Which of 13 crystals that contain tantalum has a density of states near the Fermi level of 0.898 states/eV per atom, within 0.020 states/eV per atom? To answer this, the density of states near the Fermi level was calculated for one candidate at a time with r2SCAN in the unnamed code. The volume per atom of each candidate, known from earlier calculations, is listed in the following table.

| candidate | volume per atom (Å³) |
|---|---|
| TaAlC2 (R-3m) | 10.43 |
| Ta2Mo (I4/mmm) | 17.10 |
| TaWC (R3m) | 13.12 |
| Ti3TaAl2N2 (P3m1) | 13.24 |
| Ta4Fe2IrOs (R-3m) | 15.43 |
| TaMoN2 (Pmma) | 10.32 |
| ZrTaC2 (C2/m) | 11.98 |
| ZrTaN2 (P-6m2) | 11.23 |
| TiTaC2 (Pmmn) | 10.65 |
| TiTaAlRh (P4mm) | 15.77 |
| Ta3Nb2N5 (P-6m2) | 10.81 |
| Ta2SiC (Pmmn) | 14.03 |
| Ta2P3 (P-6m2) | 16.92 |

Earlier results for crystals that contain tantalum show that those with a larger volume per atom mostly have a higher density of states near the Fermi level. This trend guided the choice of candidates.

The first candidate is Ti3TaAl2N2, with a calculated density of states near the Fermi level of 0.416 states/eV per atom. Since the value is below the target, the next choice is Ta2Mo, whose volume per atom is larger at 17.10 Å³. The result is 0.906 states/eV per atom. The search thus ends with this crystal, which meets the target within the tolerance.